The aim is to find the biaxial strain in the (0001) plane at which the density of GeTe (R3m) reaches 5.826 g/cm³, within 0.007 g/cm³. This is determined by calculations with PBE in GPAW. No settings other than 0, +0.75, +1.5 and +2.25 % are accessible to calculation.

The first run, at 0 %, gives 5.967 g/cm³. At this stage the result was too high. It is known that stretching a crystal usually lowers its density. Accordingly, the search moved to +1.5 %, where the calculated value was 5.874 g/cm³.

Drawing a straight line through the two latest results gives about +2.27 % for the target. The run is made at +2.25 %, the nearest available setting, and yields 5.828 g/cm³. This result lies within the tolerance, and the search ended.